Search for a target formation energy among crystals that contain zirconium

Which of 8 crystals that contain zirconium has a formation energy of -1.248 eV/atom, within 0.060 eV/atom? Candidates are calculated one at a time with TM in VASP. The mean atomic mass of each candidate is already known and is listed below.

```
candidate          structure  mean atomic mass (u)
Zr3W2N5                P-6m2                 71.14
Zr5Se4                  I4/m                 85.78
Ba2ScZrO6              Fm-3m                 50.68
ZrTaCo4Si4              Cmmm                 62.02
MgZrAlIr               F-43m                 83.68
ZrGeO3      cubic perovskite                 42.37
MgZrTlIr               F-43m                128.03
Zr2N2O                I4/mmm                 45.29
```

For crystals that contain zirconium, earlier results indicate that the formation energy is mostly higher when the mean atomic mass is higher. This rule guided the next choice.

Ba2ScZrO6 is calculated first. Its formation energy is -3.201 eV/atom. Because the result is too low, Zr5Se4 is calculated next, as its mean atomic mass of 85.78 u is higher. It gives -1.239 eV/atom. With this result the search is complete: this crystal is the one required.